Strain along [001] under uniaxial stress as a means to set the transverse strain of Zn2GeSnO6 (C2/m)

Using LAMMPS 22 Jul 2025 with rigid-ion Morse, we search for the strain along [001] under uniaxial stress that brings the transverse strain of Zn2GeSnO6 (C2/m) to −0.158 % within 0.030 %. Calculations are available only at -2, -1, +1 and +2 %.

A first calculation at −2 % yields 0.311 %.

With the value too high, the next step follows from physics: a crystal that is stretched in one direction usually shrinks across it. Hence −1 %, giving 0.153 %.

Linear estimation puts the target at about +1.0 %. The nearest setting available is +1 %, giving −0.150 %.

This satisfies the tolerance, and the search is complete after three runs.